The biaxial strain in the (0001) plane at which the in-plane stress of CuI (P3m1) reaches -1.831 GPa within 0.200 GPa is sought. It is determined by MACE-MPA-0+D3(BJ) calculations with MACE. The settings available for runs are limited to -2, -1, +1 and +2 %.

The first run, at -1 %, gives -0.811 GPa. It is known that more stretching needs more tensile stress. With the current value too high, -2 % was therefore chosen next, and -1.728 GPa was obtained. With this, -1.831 GPa is matched within the tolerance after two runs, and the search is closed.